Using optB86b-vdW in VASP 6.6.1, we searched for the biaxial strain in the (001) plane giving a minimum optical phonon frequency of 143.4 cm⁻¹ for LaAlO3 (cubic perovskite), to within 2.0 cm⁻¹. The search was limited to the settings for which runs were possible, namely -2, -1, 0, +1 and +2 %.

A first run at 0 % gave 157.9 cm⁻¹.

The value was above the target, and the direction was not yet known, so we tried +1 % next. This gave 144.6 cm⁻¹.

That result lay close enough to the target of 143.4 cm⁻¹, so no further runs were made.